The aim of this part of the work was to locate the strain along the line at right angles to a shortest lattice vector under uniaxial stress for which the film height of CuI (single layer) equals 3.459 Å within a tolerance of 0.007 Å. The calculations were carried out with PET-OMat-S in UPET 0.3.1. Since runs are possible only at -3, -1.5, 0, +1.5 and +3 %, the answer is restricted to these values.

An initial calculation at +1.5 % yields 3.391 Å.

The result lies below the target. Because one run alone does not indicate the direction of change, we carried out a second calculation at 0 %, which yields 3.425 Å.

Drawing a straight line through the last two points suggests that the target is reached at roughly −1.5 %. At the nearest available setting, −1.5 %, the calculation yields 3.457 Å.

This is close enough to the target of 3.459 Å to fall within the tolerance, which ended the search.